Objective: identify which of 14 films with (110) faces that contain oxygen has an electron affinity of 4.510 eV, within 0.200 eV. The electron affinity is calculated for one candidate at a time with r2SCAN in VASP. Values of band gap for all candidates are available from earlier calculations and are given in the table.

```
candidate,crystal structure,film,band gap (eV)
Ag4WO4(110),I4/mmm,9.9 Å,1.14
Si2N2O(110),Cmc2_1,4.7 Å,3.96
Ag2O3(110),Fdd2,12.1 Å,0.22
ZnCdO2(110),P4/mmm,6.8 Å,0.29
LaVO4(110),I4_1/amd,10.5 Å,3.25
AlPO4(110),C222_1,5.1 Å,6.64
Zn2CdO3(110),I4/mmm,6.7 Å,0.85
Zn3SO2(110),Cmc2_1,5.1 Å,2.46
K2O(110),antifluorite,11.2 Å,1.42
LiInO2(110),I4_1/amd,6.1 Å,2.13
NaNO2(110),Imm2,9.1 Å,2.87
PbO2(110),rutile,14.1 Å,0.21
V2Zn2O7(110),C2/m,5.0 Å,2.81
TaAlO4(110),I4_1md,9.2 Å,3.54
```

Among films with (110) faces that contain oxygen, a larger band gap has mostly gone with a smaller electron affinity in earlier results. The next candidate is chosen on this basis.

Run 1, Zn2CdO3(110): 4.220 eV.

The value is too low. ZnCdO2(110), with its smaller band gap of 0.29 eV, is calculated next and yields 4.407 eV.

The result agrees with the target of 4.510 eV within the tolerance. This crystal is therefore the one sought, found after two runs.